### Finding the strain along [100] under uniaxial stress that gives LaInPtSi2 (Pmm2) a chosen mean nearest-neighbour distance

For LaInPtSi2 (Pmm2), which strain along [100] under uniaxial stress gives a mean nearest-neighbour distance of 2.660 Å, within 0.001 Å? We answer this with calculations in VASP, using PBE. Runs are possible at -1, 0, +1 and +2 % and at no other settings.

The first run, at 0 %, gives 2.662 Å.

The current value is too high. It is known that stretching a crystal usually moves its atoms apart, so the appropriate next step is -1 %, for which the value is 2.657 Å.

Since -1 % and 0 % are adjacent settings whose results lie on opposite sides of 2.660 Å, and neither is close enough, no setting satisfies the tolerance. The best available is 0 %, which gives 2.662 Å. Linear interpolation suggests the target would lie at about -0.4 %.